The target is a mean nearest-neighbour distance of 2.1185 Å for WB (I4_1/amd), to within 0.0020 Å. Runs with MACE-MPA-0 in MACE at different values of the biaxial strain in the (001) plane are used to locate it. We were able to run the calculations at -1.6, -0.8, 0, +0.8 and +1.6 %, and at no other settings.

At 0 %, the starting point, the result is 2.1106 Å. Because stretching a crystal usually moves its atoms apart, a result that is too low tells us which side of the range to try next. We therefore choose +1.6 % and obtain 2.1353 Å. Drawing a straight line through the two most recent points gives roughly +0.51 % for the target. The closest setting we can use is +0.8 %, and it yields 2.1230 Å. No setting among those available is within the tolerance. The results for the neighbouring settings 0 % and +0.8 % enclose the target of 2.1185 Å, and the nearer one is +0.8 % with 2.1230 Å. If the result varies linearly between them, the target corresponds to about +0.51 %.